# A target volume per atom among crystals that contain zinc

The task was to identify, among 13 crystals that contain zinc, a crystal with a volume per atom of 24.93 Å³ ± 0.50 Å³. I calculated candidates one by one using MS2 in GPAW. The candidates and their known mean atomic mass are as follows.

```
candidate                 mean atomic mass (u)
ZnCdHgSe3 (P3m1)                           103
ZnS (zinc blende)                           49
ZnSiAs2 (I-42d)                             61
ZnCdSeS (R3m)                               72
Y2ZnCu (Heusler)                            77
ZnCdHgTe3 (P3m1)                           127
ZnSe (wurtzite)                             72
Zn3Cd2HgS6 (Pm)                             68
ZnS (rock salt)                             49
KZnF3 (cubic perovskite)                    32
ZnO (wurtzite)                              41
YZn (CsCl type)                             77
Zn2TeSe (R3m)                               84
```

Among crystals that contain zinc, earlier results indicate that a higher mean atomic mass usually comes with a larger volume per atom. This tells me which candidate to try.

Starting candidate: YZn, result 22.32 Å³.

Since the value falls short of the target, I took ZnCdHgSe3, whose mean atomic mass is higher at 103 u. The result was 26.70 Å³.

A straight line through the last two results puts the target at a mean atomic mass of about 92 u. Of the remaining candidates, Zn2TeSe comes nearest (84 u), and it gave 25.21 Å³.

That matches the target of 24.93 Å³ within the tolerance, so this is the crystal I was after.